The question addressed here is which of 14 crystals of three elements has an elastic constant C44 of 90 GPa, within 3 GPa. The elastic constant C44 is calculated with PET-OMAD-S in UPET for one candidate at a time. The mean nearest-neighbour distance of each candidate, known from earlier calculations, is listed in the following table.

| candidate | mean nearest-neighbour distance (Å) |
|---|---|
| ZrPdSi (half-Heusler) | 2.61 |
| TiAl2W5 (P-4m2) | 2.54 |
| Ba2RuH6 (Fm-3m) | 1.97 |
| AlGa2N3 (P3m1) | 1.92 |
| Hf3Si3N8 (R-3m) | 1.89 |
| Y2MgSe4 (spinel) | 2.66 |
| YAsO4 (I4_1/amd) | 1.82 |
| K4BeP2 (R-3m) | 2.72 |
| SrSnO3 (cubic perovskite) | 2.20 |
| Si3Sn2Pb3 (R3m) | 2.68 |
| W2Si3C5 (R3m) | 1.92 |
| HfGaNi2 (Heusler) | 2.60 |
| AgPtBi2 (P-3m1) | 2.82 |
| MgZn2Se3 (P3m1) | 2.46 |

Earlier results for crystals of three elements show that those with a larger mean nearest-neighbour distance mostly have a lower elastic constant C44, and this trend guides the choice of candidates. Starting with Hf3Si3N8, the calculation gives an elastic constant C44 of 128 GPa. Because the value exceeds the target, MgZn2Se3 is tried next, since its mean nearest-neighbour distance of 2.46 Å is larger. It returns 18 GPa. A straight line through the last two results puts the target at a mean nearest-neighbour distance of about 2.09 Å. Among the remaining candidates, SrSnO3 comes nearest, with 2.20 Å, and it gives 80 GPa. The result is too low, so a candidate with a smaller mean nearest-neighbour distance is needed, and Ba2RuH6, at 1.97 Å, gives 17 GPa. The outcome for Ba2RuH6 goes against the rule of thumb, since it lies further from the target, and so the mean nearest-neighbour distance cannot be all that matters. The search carries on. With the value too low, the next choice is AlGa2N3, which has a smaller mean nearest-neighbour distance of 1.92 Å and gives 90 GPa. The search therefore ends with this crystal, which matches the target of 90 GPa after five runs.